### Finding a crystal with a set gap between filled and empty levels among arsenic-doped crystals that contain oxygen

Which of 10 arsenic-doped crystals that contain oxygen has a gap between filled and empty levels of 0.86 eV, within 0.10 eV? Candidates are calculated one at a time, using HSE06 in the unnamed plane-wave code. Earlier calculations supply the distance to the site's neighbours for each candidate. The table below gives them.

| candidate | crystal structure | defect | mean distance to neighbours (Å) |
|---|---|---|---|
| Al2O3 | C2/m | As-doped, cell of 60 atoms | 2.3677 |
| Pt2Bi2O7 | Fd-3m | As-doped, cell of 44 atoms | 2.4857 |
| HfNb3O6 | R-3 | As-doped, cell of 40 atoms | 2.5107 |
| InGaZnO4 | R3m | As-doped, cell of 28 atoms | 2.2549 |
| KPH2O4 | Fdd2 | As-doped, cell of 32 atoms | 1.6913 |
| BiFeO3 | R3c | As-doped, cell of 40 atoms | 2.1928 |
| LaGaS2O | Pbcm | As-doped, cell of 40 atoms | 2.3375 |
| ZnAg2SiO4 | Pc | As-doped, cell of 32 atoms | 2.3515 |
| SrRuP2O8 | C2/m | As-doped, cell of 36 atoms | 1.6835 |
| LaAlO3 | R-3c | As-doped, cell of 40 atoms | 2.0667 |

Earlier results cover arsenic-doped crystals that contain oxygen. In these, the gap between filled and empty levels is mostly smaller where the distance to the site's neighbours is larger. The search uses this as a guide. As-doped LaGaS2O is calculated first. It gives 1.12 eV. The value lies above the target. A candidate with a larger distance to the site's neighbours is needed. As-doped Al2O3, at 2.3677 Å, gives 1.50 eV. As-doped Al2O3 breaks the rule of thumb. Its result lies further from the target. So the distance to the site's neighbours is not all that counts. Since the value is too high, As-doped Pt2Bi2O7 is calculated next for its larger distance to the site's neighbours of 2.4857 Å. The result is 1.99 eV. The rule of thumb fails for As-doped Pt2Bi2O7. The result moved away from the target. The distance to the site's neighbours is only a partial guide. Because the last result is too high, the search moves to a crystal with a larger distance to the site's neighbours, namely As-doped HfNb3O6 (2.5107 Å). The result is 0.84 eV. The result matches 0.86 eV. This crystal is the answer.